This search covers 12 crystals of space group Cmmm. It seeks a density of 4.47 g/cm³ (tolerance 0.20 g/cm³) and calculates it with PBEsol in VASP for one candidate at a time. The table gives the known mean atomic mass for every candidate.

| candidate | mean atomic mass (u) |
|---|---|
| AlGaFe4B4 | 36 |
| Ca4ZnCdN4 | 39 |
| GaAlN2 | 31 |
| AgRh | 105 |
| Mn2SnS4 | 51 |
| VSnS4 | 50 |
| Bi2O5 | 71 |
| LaGdRu4Si4 | 81 |
| LaSn2 | 125 |
| YNiPb3 | 154 |
| La3Sc2TiO9 | 47 |
| Fe2CoNi | 57 |

Earlier results show a pattern for crystals of space group Cmmm. Those with a higher mean atomic mass mostly also have a higher density, which guides the next pick.

1. Calculated first, YNiPb3 has a density of 10.14 g/cm³.
2. That is too high, so a crystal with a lower mean atomic mass is next: Bi2O5, at 71 u. It gives 6.97 g/cm³.
3. The result exceeds the target, so the search moves to a lower mean atomic mass: GaAlN2 (31 u) yields 4.54 g/cm³.

This is the crystal that was sought, and the search ends.